Which of 13 crystals that contain yttrium has a formation energy of -0.479 eV/atom within 0.080 eV/atom? Candidates are calculated one after the other with LDA in VASP.

Values of mean nearest-neighbour distance for each candidate, from earlier calculations, are listed below.

```
candidate    structure  mean nearest-neighbour distance (Å)
Y4SeS3           Pm-3m                               2.7407
YBiCl2O2        P2_1/m                               2.4498
YSn3        Cu3Au type                               3.2546
YSc6AlN8            Pm                               2.1660
Ba2YTaO6          C2/m                               2.1468
YGaPt            P-62m                               2.7287
Y3Ga2In3N8          Cm                               2.2259
Y6ScInN8          C2/m                               2.3494
YGeSbSe4         I-4m2                               2.7956
YScInN3           Imm2                               2.2676
LaY3Se4          Pm-3m                               2.8724
LiY3TeSeS3         P-6                               2.4808
DyY            WC type                               3.4056
```

The selection uses a trend from earlier results for crystals that contain yttrium: where the mean nearest-neighbour distance is larger, the formation energy is mostly higher.

LaY3Se4 is calculated first and gives -1.914 eV/atom.

Below target. Next is DyY, with a larger mean nearest-neighbour distance (3.4056 Å). Result: 0.001 eV/atom.

The linear estimate is a mean nearest-neighbour distance of about 3.2720 Å. Among the candidates not yet calculated, YSn3 is closest with 3.2546 Å. It gives -0.526 eV/atom.

This crystal is the one sought, and the search ends.